Candidates: 12 crystals of three elements. Wanted: a formation energy of -2.59 eV/atom, allowing 0.10 eV/atom. Each is calculated in turn with PBEsol in VASP. Previously calculated mean nearest-neighbour distance per candidate:

```
candidate  structure  mean nearest-neighbour distance (Å)
YCuS2           R-3m                                 2.26
HfTaSi          Ima2                                 2.64
Al3NiAg2      P4/mmm                                 2.62
Zn3CdF8         C2/m                                 2.04
Hg3PbS4        Pm-3m                                 2.79
Na2MgSn     P6_3/mmc                                 3.09
ZrMoSi          Fmmm                                 2.60
Ca3ZnO4         Pmm2                                 2.16
ZrCr3B2       P6/mmm                                 2.27
ZrGeO4          Cmmm                                 1.94
In2SbP           R3m                                 2.62
SrCd2As2        R-3m                                 2.75
```

Earlier results for crystals of three elements show that those with a larger mean nearest-neighbour distance mostly have a higher formation energy. Used this to choose the next candidate.

The first crystal calculated is SrCd2As2, giving -0.43 eV/atom. The value is too high, so the next pick has a smaller mean nearest-neighbour distance. ZrGeO4, with 1.94 Å, gives -2.56 eV/atom. This is the crystal sought (target -2.59 eV/atom). Search stopped after two runs.